For Sr2ZnN2 (I4/mmm), we look for the pressure that gives a lattice thermal conductivity at 300 K of 10.4 W/(m K) within 0.4 W/(m K), using PET-OMat-S calculations in UPET 0.3.1. We restrict the calculations to the settings 0, 5, 10 and 20 GPa, since the setup admits no others.

Starting at 0 GPa, we find 4.7 W/(m K). The first run uses the outermost setting and returns a value that is too low, so every remaining candidate lies on one side of it. The next run uses 5 GPa and gives 7.9 W/(m K). Drawing a straight line through the last two results, we expect the target at about 8.9 GPa. The run at 10 GPa, the nearest setting, yields 10.2 W/(m K). The result meets the target of 10.4 W/(m K) within the tolerance, so the search stops here.

We collect every run from the steps above in the following table, in the order of execution.

<table>
<tr><th>pressure (GPa)</th><th>lattice thermal conductivity at 300 K (W/(m K))</th></tr>
<tr><td>0</td><td>4.7</td></tr>
<tr><td>5</td><td>7.9</td></tr>
<tr><td>10</td><td>10.2</td></tr>
</table>